## Strain normal to the plane of Fe2BiSbO6 (Cm) as a function of biaxial strain in the (100) plane

The search determines the biaxial strain in the (100) plane at which the strain normal to the plane of Fe2BiSbO6 (Cm) reaches 0.3 % to within 0.1 %, using SevenNet-0 calculations in SevenNet 0.13.0. The computed data cover only the settings -2, -1, +1 and +2 %.

The search starts at +2 %, with -0.5 %. It is known that a crystal that is stretched in a plane usually gets thinner across it. As the value obtained so far is too low, -1 % is chosen next and yields 0.3 %. The target of 0.3 % is thus met within the tolerance.